Selecting a crystal by surface energy from among films with (110) faces that contain nitrogen

Among 12 films with (110) faces that contain nitrogen, we look for one whose surface energy lies within 0.07 J/m² of 1.40 J/m². The calculations use CP2K 2026.2 at the PBE level, one candidate at a time. Each candidate's mean nearest-neighbour distance has already been calculated. The values are summarised in the table below.

| candidate | crystal structure | film | mean nearest-neighbour distance (Å) |
|---|---|---|---|
| Ti2CN(110) | P4/mmm | 4.2 Å | 2.074 |
| TiN(110) | rock salt | 6.0 Å | 2.013 |
| BN(110) | zinc blende | 5.1 Å | 1.488 |
| ScInN2(110) | P4/mmm | 9.1 Å | 2.235 |
| V2N(110) | I4_1/amd | 5.6 Å | 1.906 |
| HfNbCN(110) | P4/mmm | 11.2 Å | 2.191 |
| HfN(110) | rock salt | 4.8 Å | 2.209 |
| WMoN(110) | I4_1md | 6.0 Å | 2.003 |
| ZrN(110) | rock salt | 4.8 Å | 2.237 |
| HfTiN2(110) | P4/mmm | 6.5 Å | 2.138 |
| YScInN3(110) | I4mm | 4.7 Å | 2.227 |
| Ti2N(110) | I4_1/amd | 4.4 Å | 1.973 |

The choice of candidate is guided by earlier results for films with (110) faces that contain nitrogen: in these, the mean nearest-neighbour distance and surface energy mostly move in opposite directions, so a larger mean nearest-neighbour distance points to a lower surface energy.

The search starts with YScInN3(110). Its surface energy comes out at 0.83 J/m². Since the value is too low, Ti2CN(110) is tried next because of its smaller mean nearest-neighbour distance of 2.074 Å. Its result is 1.60 J/m². Drawing a straight line through the two most recent results points to a mean nearest-neighbour distance near 2.114 Å. We therefore try HfTiN2(110) (2.138 Å) and obtain 1.40 J/m². The value is close enough to 1.40 J/m², so this is the crystal required.